### Finding the thickness of a film with (100) faces at which ThSeO (P4/nmm) reaches a wanted ionisation energy

The task is to find the thickness of a film with (100) faces that brings the ionisation energy of ThSeO (P4/nmm) to 4.58 eV within 0.08 eV. I use LDA in VASP 6.6.1 for each run. The structures used here had already been relaxed with r2SCAN. I can only carry out calculations at 4, 6, 8 and 10 Å and at no other setting.

My first calculation is at 4 Å, and the result is 6.26 eV.

Starting from the extreme setting gave a value that is too high, so I move inward to 6 Å. The result is 4.97 eV.

The result improved but is not there yet, so I continue in the same direction to 8 Å, finding 4.89 eV.

That moved toward the target but fell short. I continue to 10 Å and get 4.57 eV.

This satisfies the tolerance, so no further run is needed.